## The minimum direct gap of MgSiO3 (Cmcm) as a function of strain along [100] under uniaxial stress

At what strain along [100] under uniaxial stress does the minimum direct gap of MgSiO3 (Cmcm) reach 5.06 eV within 0.02 eV? Runs with LDA in SIESTA settle this. The calculations rest on structures relaxed earlier with HSE06. Calculations are available only at -1.2, 0, +1.2 and +2.4 %, so the answer must be chosen from these settings.

Starting at +2.4 % gives 4.73 eV.
A value below the target at the extreme first setting leaves only the settings on one side. Of these, +1.2 % comes next and yields 4.90 eV.
The last two points, joined by a straight line, meet the target at roughly +0.1 %. The closest available setting is 0 %, with a result of 5.03 eV.
As the previous step helped but did not suffice, the setting is moved on to −1.2 %. The result is 5.11 eV.
The target of 5.06 eV falls between the results for the neighbouring settings −1.2 % and 0 %, yet both miss it by more than the tolerance. The nearest result is 5.03 eV for 0 %. Linear interpolation places the target at about −0.4 %.